Tuning the Fermi velocity of TiAl (P4/mmm) by biaxial strain in the (001) plane

We look for the biaxial strain in the (001) plane at which the Fermi velocity of TiAl (P4/mmm) reaches 3.628 ×10⁵ m/s, within 0.003 ×10⁵ m/s, using optB88-vdW in VASP. The available settings are -3, -1.5, 0, +1.5 and +3 %, and runs are limited to these.

We start at +1.5 % and obtain 3.622 ×10⁵ m/s. The value is below the target. With only one point, the direction is unclear, so we try 0 % and get 3.638 ×10⁵ m/s. Since 3.628 ×10⁵ m/s falls between the results for the neighbouring settings 0 % and +1.5 %, and neither is within the tolerance, the search stops here. The nearer result is that of +1.5 %, 3.622 ×10⁵ m/s. A straight line between the two reaches the target at roughly +0.9 %.